# Finding the biaxial strain in the (001) plane that gives ZrHfO4 (P-4m2) a chosen minimum direct gap

Our task is to find the biaxial strain in the (001) plane at which ZrHfO4 (P-4m2) has a minimum direct gap of 5.791 eV, within 0.030 eV. Calculations with HSE06@PBE, run in GPAW, will answer it. The atomic positions and cell shapes come from an earlier relaxation with PBE. Only the settings 0, +1, +2 and +3 % are open to calculation, and no values in between can be tried.

Starting at +1 %, we find 6.218 eV. We are above the target, and one run cannot show the way. A second run, at 0 %, gives 6.347 eV. That step moved us away from the target. We therefore try +2 %, on the other side, and obtain 5.996 eV. A straight line through the last two runs reaches the target at about +3.2 %. The nearest setting available is +3 %, which gives 5.781 eV. The search is finished, since this value is close enough to 5.791 eV. It took four runs.